This section asks which strain along [001] under uniaxial stress gives BP (zinc blende) a volume per atom of 11.87 Å³, within 0.01 Å³, and answers it with GFN1-xTB calculations in tblite. Calculations can be done at -2.4, -1.6, -0.8 and 0 % and at no other setting.

A first calculation at 0 % yields 11.97 Å³. It is known that stretching a crystal usually gives it more volume. With the current value too high, the search continues at -0.8 %, which yields 11.92 Å³. A straight line through the last two runs reaches the target at about -1.60 %. The nearest setting available is -1.6 %, which gives 11.87 Å³. With this value the target of 11.87 Å³ is met, and no further run is needed.

For reference, the runs are listed below in the sequence in which they were performed.

\begin{tabular}{lr}
\hline
strain (\%) & volume per atom (Å³) \\
\hline
0 & 11.97 \\
-0.8 & 11.92 \\
-1.6 & 11.87 \\
\hline
\end{tabular}